We looked for the pressure that brings the volume per atom of Cu2NF (P-4m2) to 11.8 Å³, with a tolerance of 0.1 Å³, using revPBE+D3 in GPAW. Only the settings 0, 5, 10 and 15 GPa were possible for the runs.

At 5 GPa, the result is 11.2 Å³. So far the value is too low. We know that pressure lowers the volume per atom, so the next step was 0 GPa, which gave 11.7 Å³. That lies within the tolerance of the target, so no more runs are needed.